## A target band gap for AuCl (I4_1/amd) and the share of Cl replaced by Br that yields it

We vary the share of Cl replaced by Br for AuCl (I4_1/amd). The goal is a band gap of 1.82 eV, within 0.01 eV. The calculations use PBE+D3(BJ) in GPAW. Only a fixed set of settings is available. These are 0, 25, 50, 75 and 100 %.

At 100 %, the first run gives 1.87 eV. The first run sits at one end of the available settings. Its value is too high. Settings on one side remain to be tried. Next comes 50 %, with a result of 1.79 eV. A linear estimate from the last two runs points to about 69 %. We take the nearest setting, 75 %. The result is 1.83 eV. This result matches 1.82 eV within the tolerance. So the search is complete.